## Finding the strain along [1-100] under uniaxial stress that gives AlIn2As3 (P3m1) a chosen mean nearest-neighbour distance

We want to find the strain along [1-100] under uniaxial stress at which AlIn2As3 (P3m1) has a mean nearest-neighbour distance of 2.538 Å, within 0.001 Å. To find it, we use calculations with PET-MAD-S 1.6, carried out in UPET. Calculations are available only at the following settings: -3, -2, -1 and 0 %.

Our starting point is 0 %, which gives 2.543 Å. The value so far is too high. Since stretching a crystal usually moves its atoms apart, the next setting should lie on the side this indicates, so we try -2 %. It gives 2.532 Å. If we draw a straight line through the last two results, it meets the target near -0.9 %. We run at -1 %, the closest setting available, and obtain 2.537 Å. The result lies within the tolerance, so no further runs are needed.